### Finding the right share of Bi replaced by Sb for a chosen lattice parameter a in BiS2 (C2/m)

We look for the share of Bi replaced by Sb that gives BiS2 (C2/m) a lattice parameter a of 15.340 Å, within 0.030 Å. Each run is an HSE06+D3 calculation in VASP 6.6.1. Runs were possible at a fixed set of settings only. These were 0, 25, 50, 75 and 100 %.

At 25 %, the calculation gives 15.651 Å. The result is above the target. We need a second point to learn the direction. At 75 %, we get 15.352 Å. The value is within the tolerance. No further runs are needed.